## Finding a target Debye temperature among crystals that contain vanadium

We look for a crystal with a Debye temperature of 685.6 K, within 10.0 K. There are 13 crystals that contain vanadium to choose from. Each candidate is calculated on its own, with PBEsol in the unnamed code.

For each candidate, the volume per atom is known from earlier work. Here are the values.

| candidate | volume per atom (Å³) |
|---|---|
| Ca3VO4 (Pm-3m) | 12.390 |
| VRh8 (I4/mmm) | 13.392 |
| V2SnC (P6_3/mmc) | 13.152 |
| NbVMn2O7 (Cm) | 12.957 |
| V3Mo5 (Im-3m) | 14.351 |
| ZrVMo2 (P2/m) | 15.961 |
| MgVSe2 (C2/m) | 18.764 |
| V5Ru (Cmmm) | 12.900 |
| Ta2NbVC4 (P4/mmm) | 10.520 |
| TiVSi2Ge2 (F222) | 13.941 |
| VWC (Pmn2_1) | 11.433 |
| VWO4 (Pmn2_1) | 11.162 |
| Ti2Ta2VC5 (R-3m) | 10.104 |

Among crystals that contain vanadium, the Debye temperature is mostly lower where the volume per atom is larger. This is known from earlier results. We choose candidates with it in mind.

Candidate 1 is Ti2Ta2VC5. We get a Debye temperature of 736.2 K. Too high. We move to a larger volume per atom and choose VWO4, whose volume per atom is 11.162 Å³. The result is 403.3 K. We draw a straight line through the last two results. It points to a volume per atom of about 10.265 Å³. The closest remaining crystal is Ta2NbVC4 (10.520 Å³). Its result is 669.2 K. The target was 685.6 K. Based on the results and the rule behind the search, the volume per atom of the wanted crystal should lie between 10.104 Å³ and 10.520 Å³. No candidate left to try has a volume per atom there. The nearest value came from Ta2NbVC4: 669.2 K.